Screening crystals of space group F-43m by density of states near the Fermi level

To find which of 12 crystals of space group F-43m reaches a density of states near the Fermi level of 0.714 states/eV per atom within 0.020 states/eV per atom, calculations with LAK in VASP are made candidate by candidate.

The table below lists the mean atomic mass, already known, for each candidate.

```
candidate	mean atomic mass (u)
BaSrZrNbO6	50.5
AlCu2Mo	62.5
NbVMo2	83.9
Li2GaPt	69.7
Li2AlAg	37.2
Fe2RuSn	82.9
AlCu2Ru	63.8
Fe2NiSn	72.3
TiNbMo2	83.2
TaRuW2	162.4
AlNiCu2	53.2
Li2GaIr	69.0
```

Since earlier results for crystals of space group F-43m show a higher mean atomic mass mostly going with a higher density of states near the Fermi level, the candidates are chosen accordingly. First comes BaSrZrNbO6, with a density of states near the Fermi level of 0.246 states/eV per atom. The value falls short, so the choice falls on a higher mean atomic mass: TiNbMo2 (83.2 u) yields 1.177 states/eV per atom. Taking a straight line through the last two results, a mean atomic mass of about 66.9 u should meet the target. This makes Li2GaIr, at 69.0 u, the next choice, and it gives 0.275 states/eV per atom. On a straight line through the two latest results, the target lies near a mean atomic mass of 75.9 u. Among the remaining candidates, Fe2NiSn (72.3 u) is closest and yields 0.392 states/eV per atom. That is too low, so a crystal with a higher mean atomic mass comes next: Fe2RuSn, whose mean atomic mass is 82.9 u. It gives 0.726 states/eV per atom. Since this is within the tolerance of the target value, this crystal is the one that was looked for, found after five runs.